At which share of P replaced by As does the Young's modulus of AlB2SbP2 (P3m1) reach 141.99 GPa, within 0.70 GPa? We answer this with PET-OMAD-S calculations in UPET. We can only run the calculation at the following settings: 0, 25, 50, 75 and 100 %.

The first run, at 25 %, gives 150.40 GPa. We are above the target and need a second point to find the direction. At 75 % the result is 141.78 GPa. That is within the tolerance, and the search ends here.